Which biaxial strain in its plane gives Mo2SeS3 (single layer) a mean nearest-neighbour distance of 2.4466 Å, within 0.0020 Å? To find out, we calculate the mean nearest-neighbour distance with PET-OMat-S in UPET at several settings. We can carry out runs at -2.4, -1.2, 0, +1.2 and +2.4 % and at no other settings.

At 0 %, the starting point, the result is 2.4303 Å. So far the value is too low. Physics gives a clear hint here: stretching a crystal usually moves its atoms apart. Following that hint, we move to +1.2 % and obtain 2.4388 Å. Drawing a straight line through the last two results, we expect the target at roughly +2.3 %. We run at +2.4 %, the closest available setting, and obtain 2.4476 Å. This is within the tolerance, and the search ends here after three runs.